The following runs, performed with GLLB-SC in GPAW 26.7.0, seek the biaxial strain in the (0001) plane that brings the minimum direct gap of TiSiC2 (P3m1) to 1.839 eV, with a tolerance of 0.050 eV. The crystal structures had been relaxed with PBE before these calculations were performed. Calculations are available only at the following settings: -2.4, -1.2, 0, +1.2 and +2.4 %.

At 0 %, the initial calculation yields 2.127 eV. This is above the target. Since a single run does not show which direction to take, a second run is made at +1.2 %. It gives 2.157 eV.

As the last step increased the distance from the target, the direction is reversed and a run at -1.2 % follows. It yields 1.938 eV. A linear estimate based on the last two results places the target near -2.3 %. The closest setting that can be used is -2.4 %, and it yields 1.681 eV. No available setting meets the tolerance. The target of 1.839 eV lies between the results for the neighbouring settings -2.4 % and -1.2 %, but neither is close enough. The closer of the two is -1.2 %, with 1.938 eV. Linear interpolation between the two results reaches the target at about -1.7 %.